This search looks for the share of Mg replaced by Zn that gives MgO (rock salt) a volume per atom of 10.31 Å³, allowing 0.02 Å³. All runs are done in SIESTA 5.4.2 with RPBE. The settings at which a run can be performed are 0, 25, 50, 75 and 100 %, and no intermediate values are available.

The search starts at 100 %, which gives 10.43 Å³. Because the starting setting lies at the edge of the range and its result is too high, the remaining settings all lie on one side. Of these, 75 % is run next and yields 10.36 Å³. A straight line through the last two runs reaches the target at about 57 %. The nearest available setting is 50 %, which gives 10.28 Å³. The search stops here without success. 10.31 Å³ falls between the results for 50 % and 75 %, which are adjacent settings, and neither comes within the tolerance. The nearest value, 10.28 Å³, belongs to 50 %. Interpolating linearly gives about 59 % for the target.